### A search among crystals of space group P2_1/c for a given effective hole mass

Among 14 crystals of space group P2_1/c, one with an effective hole mass of 1.320 mₑ, within 0.080 mₑ, is sought. Candidates are calculated one at a time with PBE in VASP. The following table gives, for each candidate, the band gap obtained in earlier calculations.

| candidate | band gap (eV) |
|---|---|
| MgBeSe4 | 1.3 |
| GeSnN2 | 1.2 |
| TaNO | 1.9 |
| ScAl2InO6 | 1.9 |
| SnPSe3 | 1.3 |
| LaAgTeS | 0.7 |
| HfO2 | 4.0 |
| Lu2SiO5 | 4.6 |
| BaPSe3 | 2.2 |
| Y2ZrCdO6 | 2.0 |
| GePSe3 | 1.4 |
| Pb2Bi2O5 | 2.2 |
| LaScAl2O6 | 3.8 |
| TiGeO4 | 1.5 |

In crystals of space group P2_1/c, as earlier results show, the effective hole mass mostly rises with the band gap, being larger where the band gap is larger, and the choice follows this.

For LaScAl2O6, the first candidate, the effective hole mass comes out as 2.463 mₑ. Too high. Moving to a smaller band gap, the next candidate is TaNO (1.9 eV), which gives 1.209 mₑ. The result is too low, which points to a larger band gap. The next candidate is therefore Y2ZrCdO6, with a band gap of 2.0 eV, and it gives 1.321 mₑ. This crystal matches the target, and the search ends here.